I looked for the biaxial strain in its plane at which the density of states near the Fermi level of ReWMo2S8 (single layer) hits 0.455 states/eV per atom (tolerance 0.008 states/eV per atom), using PBE in Quantum ESPRESSO. Runs are only available at -2.4, -1.2, 0, +1.2 and +2.4 %.

The first run, at +2.4 %, gives 0.294 states/eV per atom. +1.2 % comes next, because the first run sat at the limit of the settings and fell short, leaving only one side. It gives 0.338 states/eV per atom.

A linear estimate from the last two runs points to about −2.0 %, so I ran the nearest setting, −2.4 %: 0.450 states/eV per atom. 0.450 states/eV per atom at −2.4 % is close enough to 0.455 states/eV per atom. That took three runs.

Full list of runs, in the order in which they were done:

```
strain (%)  DOS within 0.2 eV of the Fermi level (states/eV per atom)
2.4                                                             0.294
1.2                                                             0.338
−2.4                                                            0.450
```